Tuning the band gap of CdSe (zinc blende) by changing the thickness of a film with (110) faces

In this example, the question is at which thickness of a film with (110) faces the band gap of CdSe (zinc blende) reaches 1.43 eV, within 0.03 eV. To answer it, we run calculations with revPBE in GPAW. Before these calculations, the crystal structures had been relaxed with PBE. For this question, the allowed settings are 4.4, 6.6, 8.8 and 11 Å. A run at any other setting is not possible.

At 11 Å, the first run comes out at 1.28 eV. The first run already used a setting at the end of the range, and its value came out too low. That leaves only the settings on one side of it, so the next run uses 8.8 Å. It gives 1.42 eV. Here the result matches the target of 1.43 eV within the tolerance, and the search ends.